This search runs through 11 crystals that contain tellurium one by one. It stops at an effective electron mass of 0.49 mₑ, within 0.02 mₑ. All calculations use PBEsol in VASP 6.6.1.

The minimum direct gap of every candidate is known from earlier calculations. It is listed below.

```
candidate,minimum direct gap (eV)
Be4TeO7 (F-43m),1.411
MgZnTeSe (Pmm2),1.200
Sr2MgTeO6 (C2/m),2.661
ZnCd3Te2Se2 (Amm2),0.391
W2TeO9 (P-3m1),1.969
ZrTeO4 (Cmmm),1.666
Ge2PbTe3 (Immm),0.398
LuTlTe2 (I4/mcm),0.886
MgCd4Te3Se2 (Imm2),0.772
LaTeF (P4/nmm),0.446
Ca2GaCuTe4 (I-42m),0.830
```

The choice is guided by earlier results for crystals that contain tellurium. There, a larger minimum direct gap usually means a larger effective electron mass.

First up: W2TeO9, with a calculated effective electron mass of 0.61 mₑ. Too high. Be4TeO7, with a smaller minimum direct gap of 1.411 eV, comes next. It yields 0.31 mₑ. By a linear estimate, the target lies near a minimum direct gap of 1.746 eV. The next candidate is ZrTeO4 (1.666 eV), the closest left. It gives 0.42 mₑ. The target of 0.49 mₑ was not reached. The results point to a minimum direct gap between 1.666 eV and 1.969 eV for the wanted crystal. This follows from the rule that guided the search. No untried candidate has a minimum direct gap in that window. The best result was 0.42 mₑ, for ZrTeO4.